Locating the pressure at which Si7Ge3 (R3m) reached the desired lattice parameter a

The search concerned Si7Ge3 (R3m): at which pressure would its lattice parameter a be 3.890 Å, within 0.004 Å? It was carried out with MACE-MPA-0 in MACE 0.3.16. No settings other than 0, 1.5, 3 and 6 GPa could be used for the runs.

The first run, at 0 GPa, gave 3.916 Å.

So far the result had been too high. It is known that pressure usually shortens the lattice parameters. The search therefore moved to 1.5 GPa, and this gave 3.893 Å.

The result was therefore close enough to the target of 3.890 Å, and no further runs were made.